Among 11 crystals of space group P-6m2, which one has a minimum direct gap of 5.763 eV, to within 0.070 eV? Each candidate is calculated in turn with PBEsol, using the unnamed plane-wave code. For every candidate, the mean atomic mass is already known and is given in the following table.

```
candidate  mean atomic mass (u)
Ca2TeSe                      72
LaScIn2O6                    51
ScAlGa2O6                    31
Mg4Se3S                      46
Na3I2Br                      67
LaScO3                       46
SiCO4                        17
HgPb5S6                     119
Y2BeAs2Te                    77
BaP                          84
NaBiS2                       74
```

Previous work on crystals of space group P-6m2 shows that a higher mean atomic mass mostly comes with a smaller minimum direct gap, which gives us a sensible order in which to try the candidates.

The first candidate is ScAlGa2O6, whose minimum direct gap comes out at 2.567 eV.

The value lies below the target, and the next choice is therefore SiCO4, with a lower mean atomic mass of 17 u. Its result is 5.720 eV.

That matches the target of 5.763 eV within the tolerance, and the search is complete after two runs.